The search covers 12 crystals that contain niobium. Its aim is a formation energy of -1.1600 eV/atom, within 0.0600 eV/atom. Each step is one calculation with LDA in ABINIT. The table gives the known mean atomic mass for every candidate.

```
candidate,structure,mean atomic mass (u)
NbP,rock salt,61.94
NbGaPt,half-Heusler,119.24
NbVN2,P-6m2,42.97
TiNbC2,P4/mmm,41.20
NbN,rock salt,53.46
Li2TaNbO6,Fm-3m,38.37
TaNbN2,P3m1,75.47
TaNbP2,P3m1,83.95
NbWMo2,Heusler,117.16
NbAl,Cmmm,59.94
Nb2VB6,R-3m,33.51
NbAs,rock salt,83.91
```

The choice of candidate follows a rule for crystals that contain niobium. In earlier results, a higher mean atomic mass mostly came with a higher formation energy.

1. The first candidate is NbWMo2. Its formation energy comes out as -0.1109 eV/atom.
2. The target is lower. Hence TaNbN2 is tried, whose mean atomic mass is lower at 75.47 u. Its value is -1.1347 eV/atom.

This crystal is the one that was looked for.